### Selection of a crystal by minimum direct gap from crystals that contain arsenic

Which of 12 crystals that contain arsenic has a minimum direct gap of 1.80 eV, within 0.10 eV, is determined with PBE in CP2K, the minimum direct gap being calculated for one candidate at a time. Prior to these calculations, the structures had been relaxed with PBEsol.

For every candidate, the mean atomic mass is already available, as listed below.

| candidate | mean atomic mass (u) |
|---|---|
| Ga3AlAs4 (Pmm2) | 66.98 |
| TaNb2AsO10 (P-4) | 42.98 |
| FeAsCl (Pmn2_1) | 55.41 |
| Al6SbAs3P2 (P31m) | 47.53 |
| Ca2ScAsO6 (I4/m) | 29.60 |
| Mg4ZnCdAs4 (Pm) | 57.47 |
| Al2GaAs3 (P3m1) | 58.08 |
| Li6AsN (P-6m2) | 16.32 |
| AlGa4As5 (R3m) | 68.05 |
| SrZnCdAs2 (P3m1) | 83.05 |
| Ga7As3P4 (Cm) | 59.77 |
| Al4GaAs5 (Imm2) | 55.23 |

Among crystals that contain arsenic, a smaller minimum direct gap is mostly seen where the mean atomic mass is higher, according to earlier results. This guides the selection.

For Al2GaAs3, taken first, the minimum direct gap is found to be 1.10 eV.

Too low a value is obtained, so the search moves to a lower mean atomic mass. For Al6SbAs3P2, with 47.53 u, the result is 1.75 eV.

The target is met by this crystal, so no further candidates are examined.